This section searches 14 crystals of space group Cmmm for a Young's modulus of 269 GPa, with a tolerance of 10 GPa. The Young's modulus of each candidate is computed in turn with VASP at the r2SCAN level. Values of the formation energy from earlier calculations are available for the candidates and are summarised below.

<table>
<tr><th>candidate</th><th>formation energy (eV/atom)</th></tr>
<tr><td>VAl</td><td>-0.289</td></tr>
<tr><td>Ge4TeSe3</td><td>-0.090</td></tr>
<tr><td>TaNbAl6</td><td>-0.432</td></tr>
<tr><td>SnSiO4</td><td>-2.267</td></tr>
<tr><td>TaSi</td><td>-0.215</td></tr>
<tr><td>LuWO4</td><td>-2.837</td></tr>
<tr><td>ScWO4</td><td>-2.861</td></tr>
<tr><td>HfSnO4</td><td>-2.893</td></tr>
<tr><td>NbAl6Mo</td><td>-0.397</td></tr>
<tr><td>TiGeO4</td><td>-2.587</td></tr>
<tr><td>NbMo</td><td>-0.085</td></tr>
<tr><td>TaMo</td><td>-0.100</td></tr>
<tr><td>SnPb3S4</td><td>-0.602</td></tr>
<tr><td>Hg4TeSe3</td><td>-0.074</td></tr>
</table>

Earlier results for crystals of space group Cmmm show that those with a higher formation energy mostly have a lower Young's modulus. This was used to guide the choice.

Starting with SnPb3S4, the calculated Young's modulus is 82 GPa. Because the result is too low, HfSnO4 is calculated next, as its formation energy of -2.893 eV/atom is lower. It gives 272 GPa. The result matches the target of 269 GPa, so this is the crystal sought. The search took two runs.